We want the biaxial strain in the (0001) plane that brings the in-plane stress of Te (P3_221) to -1.1 GPa, to within 0.1 GPa. Calculations with PBE+D4 in CP2K are used to find it. In this workflow the setting can take the values -2, -1, +1 and +2 % and nothing in between.

The search begins with a run at +2 %, which gives 0.8 GPa.

The next run uses -1 %. It was chosen because the value so far is too high and because more stretching needs more tensile stress. The result is -0.5 GPa.

A linear estimate based on the last two runs points to about -2.4 %. At -2 %, the closest setting available, we obtain -1.1 GPa.

Since this is close enough to -1.1 GPa, within the tolerance, no further runs are needed. The search took three runs in total.

For reference, all of the runs are collected here in the order they were carried out.

| strain (%) | in-plane stress (GPa) |
|---|---|
| 2 | 0.8 |
| -1 | -0.5 |
| -2 | -1.1 |